Among 11 crystals that contain arsenic, the aim was to find one with a minimum direct gap of 0.159 eV within 0.020 eV. The minimum direct gap was calculated for one candidate at a time with PBE in GPAW 26.7.0. Before the properties were calculated, each structure had been relaxed at the PBEsol level.

The following table gives the mean atomic mass of each candidate, which was available beforehand.

```
candidate    structure  mean atomic mass (u)
Ga3SbAs2          Imm2                  80.1
Ga4SbAs2P3          Cm                  64.3
Al3Ga2InAs6         Cm                  65.4
Ga5InAs3P3          Pm                  65.1
AlInAsP           Pmm2                  61.9
AlGa7As8          P3m1                  69.7
Al2Ga2SbAs3       Fmm2                  67.5
AlGaInAs3         Imm2                  72.7
AlGa2As2P        I-4m2                  57.9
AlGa2InAs4          Pm                  72.6
Al4SbAs2P         Pmm2                  51.3
```

The choice was guided by earlier results for crystals that contain arsenic, in which a higher mean atomic mass mostly went with a smaller minimum direct gap. A first calculation for Al4SbAs2P yielded a minimum direct gap of 0.955 eV. The value was above the target. A crystal with a higher mean atomic mass, AlGa7As8 at 69.7 u, was calculated next and yielded 0.632 eV. The result was too high, so a crystal with a higher mean atomic mass was chosen next: Ga3SbAs2, with a mean atomic mass of 80.1 u. It gave 0.171 eV. This matched the target of 0.159 eV within the tolerance, so this crystal was the one being looked for.